The task is to find a share of W replaced by Mo for WO3 (P4/ncc). At that share of W replaced by Mo, the mean nearest-neighbour distance should be 1.794 Å, within 0.001 Å. Calculations with r2SCAN in the unnamed plane-wave code answer this. The settings at which a calculation may be performed are restricted to 0, 25, 50, 75 and 100 %.

At 25 %, the first run yields 1.811 Å. The value is above the target. The direction is not yet known. A second run at 0 % gives 1.818 Å. A linear estimate puts the target near 86 %. The nearest setting available is 75 %. There the result is 1.800 Å. The last two runs give a straight line. That line hits the target at roughly 100 %. So the next run is at 100 %. It yields 1.795 Å. This result is within the tolerance. In total the search used four runs.